The target is a minimum direct gap of 2.53 eV, within 0.10 eV, among 10 crystals of space group I4/mmm that contain oxygen. Each candidate is calculated in turn with mBJ, using VASP 6.6.1. The crystal structures had been relaxed with PBEsol before these calculations.

Each candidate's mean atomic mass, known beforehand, is given in the following table.

| candidate | mean atomic mass (u) |
|---|---|
| Mg3Zn2O5 | 28.37 |
| Mg2ZnO3 | 27.00 |
| Na2Li2I2O | 47.09 |
| Bi2SeO2 | 105.79 |
| Sr2TiO4 | 41.01 |
| Zr3Hf2O10 | 52.71 |
| Sr4Sb2O | 87.14 |
| Sc2SeO2 | 40.18 |
| Li2Ag2I2O | 71.35 |
| Ba2SnO4 | 65.34 |

Within crystals of space group I4/mmm that contain oxygen, earlier results link a higher mean atomic mass to a smaller minimum direct gap in most cases, which guides the choice of candidates.

A first calculation, for Mg3Zn2O5, yields 5.24 eV. With the result too high, Li2Ag2I2O is chosen for its higher mean atomic mass of 71.35 u. It returns 3.05 eV. On a straight line through the previous two results, the target falls at a mean atomic mass of about 81.56 u. Next is Sr4Sb2O (87.14 u), giving 1.56 eV. Search outcome: based on the results so far and the rule that guided the search, the wanted crystal should have a mean atomic mass between 71.35 u and 87.14 u. None of the untried candidates falls in that range. The closest result was that of Li2Ag2I2O, at 3.05 eV.